**Setting the share of Si replaced by Ge to obtain a given lattice parameter c for Al8Si3C3 (Cm)**

We ask at which share of Si replaced by Ge the lattice parameter c of Al8Si3C3 (Cm) reaches 7.5638 Å within 0.0020 Å, and answer this with PET-MAD-S 1.6 calculations in UPET. We compute this quantity only at 0, 33.3, 66.7 and 100 %.

The search begins at 0 %, which yields 7.5296 Å. Because the first run sits at an extreme setting and its value falls short of the target, every remaining candidate lies on one side. The next run uses 33.3 % and yields 7.5329 Å.

We continue in the same direction to 66.7 %, because the last step did not go far enough, and obtain 7.5541 Å. The last step goes the right way but not far enough, so we continue to 100 %, which gives 7.5640 Å. With this value inside the tolerance around the target of 7.5638 Å, the search concludes.